# Finding a crystal of the required minimum direct gap among crystals of space group Amm2

We are looking for a crystal with a minimum direct gap of 0.37 eV, give or take 0.08 eV, among 8 crystals of space group Amm2. Each candidate is calculated in turn with revPBE, using GPAW. These runs used structures relaxed previously with r2SCAN. Each candidate's mean atomic mass is already on hand and is given in the table below.

| candidate | mean atomic mass (u) |
|---|---|
| Li5PS4Cl2 | 22.07 |
| Ta3VSe10 | 98.82 |
| MgZn2CdS4 | 49.46 |
| In5PS4Cl2 | 67.02 |
| Y3BiSe2O4 | 69.76 |
| Ba3HfTi2O9 | 55.35 |
| Ag5PS4Cl2 | 64.12 |
| K5PS4Cl2 | 35.47 |

The choice is steered by earlier results for crystals of space group Amm2, in which mean atomic mass and minimum direct gap mostly move in opposite directions, a higher mean atomic mass going with a smaller minimum direct gap. First up is MgZn2CdS4, which gives 2.01 eV. Too high. Moving to a higher mean atomic mass, we try Ta3VSe10 (98.82 u), which gives 0.33 eV. That matches the target of 0.37 eV. Search closed after two runs.